**Searching crystals that contain calcium for a target bulk modulus**

The task is to identify which of 12 crystals that contain calcium reaches a bulk modulus of 44.35 GPa within 5.00 GPa. Calculations with SevenNet-l3i5 in SevenNet treat one candidate at a time.

The mean nearest-neighbour distance of the candidates, as obtained in earlier calculations, is summarised in the following table.

| candidate | structure | mean nearest-neighbour distance (Å) |
|---|---|---|
| SrCaMg4Bi4 | P2/m | 3.039 |
| CaIrS2O | Cmcm | 2.282 |
| SrCaZr2O6 | Imm2 | 2.177 |
| CaMg4PbS6O24 | P-3 | 1.600 |
| CaSnPb2 | P4/mmm | 3.470 |
| BaCa2PbO | P4/mmm | 2.759 |
| Ca2ZrSnO6 | Pm | 2.111 |
| Ca3SbN | Pm-3m | 2.639 |
| BaCaZr2O6 | Pmm2 | 2.185 |
| Cs2CaHgF6 | Fm-3m | 2.488 |
| CaTaO3 | cubic perovskite | 2.179 |
| Ca2In2O5 | I4/mmm | 2.236 |

Among crystals that contain calcium, a larger mean nearest-neighbour distance mostly goes with a smaller value of bulk modulus, according to earlier results. The search makes use of this. First, Ca2In2O5 is calculated, giving a bulk modulus of 78.88 GPa. This result is too high, so the next candidate has a larger mean nearest-neighbour distance: Cs2CaHgF6, with 2.488 Å. It gives 45.39 GPa. This is the crystal that was looked for, and the search ends.